At which share of Sr replaced by Ba does the density of SrZrO3 (Pnma) reach 5.54 g/cm³, within 0.04 g/cm³? This is answered with PBE calculations in VASP. Runs are available only at 0, 25, 50, 75 and 100 %.

The search begins at 100 %, with a result of 6.09 g/cm³. Run one sat at the edge of the available settings and came out too high. With one side left to search, 75 % is next. Result: 5.90 g/cm³. By a linear estimate the target lies at about 28 %. The next run is at the nearest available setting, 25 %: 5.51 g/cm³. The target was 5.54 g/cm³. This result is within tolerance, and the search stops here.

Complete run log, in sequence:

```json
[
  {"share replaced (%)": 100, "density (g/cm³)": 6.09},
  {"share replaced (%)": 75, "density (g/cm³)": 5.90},
  {"share replaced (%)": 25, "density (g/cm³)": 5.51}
]
```